The question here is at which biaxial strain in the (001) plane the minimum direct gap of Zn2GaPN4 (I-4) comes within 0.008 eV of 3.189 eV. I answered it with LDA calculations in CP2K 2026.2. My runs can be set up at 0, +1, +2 and +3 % and nowhere else.

My first run was at +2 %, and the result is 3.094 eV. Since the result is too low and one run cannot show the direction, I ran a second calculation at +1 %. The result is 3.144 eV. Taking the last two runs and joining them by a straight line gives about +0.1 % for the target. Running 0 %, the closest available, gives 3.192 eV. With this result the search is finished, after three runs in total.